We searched 9 crystals of space group Cm that contain sulfur for a minimum optical phonon frequency of 38.30 cm⁻¹ (tolerance 0.90 cm⁻¹), calculating one candidate after another with PBEsol in GPAW. The table lists the known mean atomic mass of every candidate.

```
candidate    mean atomic mass (u)
AlGaS3                         39
Ge3Te2S                        84
Cd4Te2SeS                     102
Cd3TeSeS                       96
Zn2CdHgS4                      72
Cu2HgSiTe3S                    96
ZnBeTeS                        59
Ge4TeSeS2                      70
Ge5Te4S                        91
```

The choice is guided by earlier results for crystals of space group Cm that contain sulfur: in these, a higher mean atomic mass usually comes with a lower minimum optical phonon frequency.

The first candidate is Ge5Te4S, with a minimum optical phonon frequency of 41.33 cm⁻¹.

Above the target, hence a higher mean atomic mass: Cd3TeSeS, with 96 u, gives 38.76 cm⁻¹.

This crystal matches the target of 38.30 cm⁻¹, and the search stops.